Calculations with LDA in SIESTA serve to find the thickness of a film with (100) faces that brings the ionisation energy of YClO (P4/nmm) to 6.02 eV, to within 0.07 eV. All structures were first relaxed with PBE and then used for these calculations. Calculations are available only at 3.9, 5.9, 7.8 and 9.8 Å, so the answer must be chosen from these settings.

At 7.8 Å, the starting point, the result is 6.30 eV. The value is above the target. As a single point gives no direction, the next run is at 5.9 Å, which yields 6.58 eV.

The change took the value further from the target, so the next setting, 9.8 Å, lies on the other side. It yields 6.05 eV. This meets the target of 6.02 eV within the tolerance, and no further runs are needed.